We searched for the biaxial strain in the (0001) plane that brought the maximum zone-centre phonon frequency without LO shift of Ge2Sb2Te5 (P-3m1) to 159.1 cm⁻¹, to within 0.5 cm⁻¹, using rVV10 calculations in the unnamed code. Only a fixed set of settings was available for the simulations: -2.4, -1.6, -0.8 and 0 %.

A first calculation at 0 % yielded 157.9 cm⁻¹. An extreme setting opened the search and produced a value below the target. The next step therefore went the only way left, to -0.8 %, where the result was 160.6 cm⁻¹. The search ended without a match. Between -0.8 % and 0 %, adjacent in the list of settings, the result passed through 159.1 cm⁻¹, but neither run was close enough. The nearer result belonged to 0 %, at 157.9 cm⁻¹. Drawing a straight line between the two suggested the target would be reached at roughly -0.36 %.